This search covers 11 crystals that contain titanium. The target is a density of 11.09 g/cm³, within 0.20 g/cm³, and each candidate gets its own PET-OMat-S run in UPET.

For all candidates, the mean atomic mass is known in advance:

| candidate | structure | mean atomic mass (u) |
|---|---|---|
| TiMo | Cmme | 72 |
| Ti2Nb2CoRu3 | Fmmm | 80 |
| TiCuW | P4/nmm | 98 |
| TiO2 | rutile | 27 |
| Ti7Nb2 | P-6m2 | 58 |
| TiMoSi | I4_1md | 57 |
| SrTiO3 | Imma | 37 |
| Ti2AlNi2P | R3m | 45 |
| TiPdTe2S2 | P2/m | 79 |
| Ti2NiSe2S2 | Cm | 54 |
| BaTi3O6 | P4/mmm | 38 |

Among crystals that contain titanium, mean atomic mass and density mostly rise together: a higher mean atomic mass tends to mean a higher density. This guides our choice.

The first candidate is Ti2NiSe2S2. Its density comes out as 5.16 g/cm³.

Since the result is too low, the next candidate has a higher mean atomic mass: TiCuW, at 98 u, giving 11.05 g/cm³.

The result meets the target of 11.09 g/cm³, so this is our crystal.